I wanted to find the pressure at which TaMo7 (C2/m) has a lattice parameter c of 5.3986 Å (tolerance 0.0050 Å), so I ran UPET 0.3.1 with PET-OMAD-S at several settings. The settings available to me are 0, 4, 8 and 16 GPa, and nothing in between.

I began with 0 GPa, which gave 5.4504 Å.

The last result was too high, and since pressure usually shortens the lattice parameters, 8 GPa was the sensible next setting. That run gave 5.3959 Å.

This is close enough to 5.3986 Å, and the search ended with that run.